At which strain along [111] under uniaxial stress does the uniaxial stress of MnNi3 (Cu3Au type) reach 5.7 GPa, within 0.6 GPa? This section answers the question with PBE calculations in VASP. You may choose only among -2, -1, +1 and +2 %, since no other settings can be run.

As a starting point, we take +1 %. The result is 3.0 GPa. At this point the value is too low. It is known that more stretching needs more tensile stress, so the search moves to +2 %. The result there is 5.9 GPa.

Since this is close enough to 5.7 GPa, the search is complete. An interpolation between the runs places the exact value of 5.7 GPa near +1.93 %.